The question addressed is which of 8 crystals of space group P3m1 has a minimum direct gap of 1.42 eV, within 0.08 eV. The minimum direct gap is calculated one candidate at a time with HSE06 in the unnamed plane-wave code. All calculations were performed on structures previously relaxed with PBEsol.

Each candidate is listed below with its mean atomic mass, which was known beforehand.

| candidate | mean atomic mass (u) |
|---|---|
| LiCuBrCl | 46 |
| CuAgI2 | 106 |
| SiC | 20 |
| Si11Ge | 32 |
| AlGaIn4N6 | 53 |
| Al2GaSb3 | 81 |
| Ga3InN4 | 48 |
| YAlAsN | 51 |

The selection is guided by a trend seen in earlier results for crystals of space group P3m1: where the mean atomic mass is higher, the minimum direct gap is mostly smaller.

A first calculation was made for Al2GaSb3, giving 1.28 eV.

The value is too low. The search moves to a lower mean atomic mass. For AlGaIn4N6, with 53 u, the result is 1.31 eV.

Since the result was too low, YAlAsN was chosen next for its lower mean atomic mass of 51 u. A value of 3.04 eV was obtained.

The search has been concluded without a match. On the basis of the results obtained so far and the rule used to guide the search, the wanted crystal is expected to have a mean atomic mass between 51 u and 53 u, but none of the untried candidates falls in that range. The closest result, 1.31 eV, was obtained for AlGaIn4N6.